We have 12 crystals of space group Imm2 that contain phosphorus and want one whose Young's modulus is 296 GPa, plus or minus 3 GPa. One candidate at a time, we calculate it with PET-MAD-S 1.6 in UPET. We can start from what earlier calculations tell us, namely the mean nearest-neighbour distance of each candidate:

| candidate | mean nearest-neighbour distance (Å) |
|---|---|
| Al2GaSb2P | 2.480 |
| Ga5Sb2As2P | 2.460 |
| Al5P4N | 2.188 |
| Al3GaInP5 | 2.390 |
| Al5SbP4 | 2.403 |
| Ga3As2P | 2.395 |
| In3As2P | 2.586 |
| Al3As2P | 2.405 |
| B3SbP2 | 2.004 |
| Al5SbAs2P2 | 2.448 |
| AlGa4P5 | 2.360 |
| In5As4P | 2.609 |

So for crystals of space group Imm2 that contain phosphorus, the earlier results suggest a rule: when the mean nearest-neighbour distance is larger, the Young's modulus is mostly lower. We use that to pick candidates. For the first run we take Al5SbP4 and get 105 GPa. Since that's too low, we look for a smaller mean nearest-neighbour distance. For B3SbP2 the mean nearest-neighbour distance is 2.004 Å, and the result is 295 GPa. So this crystal is the match, and the search ends after two runs.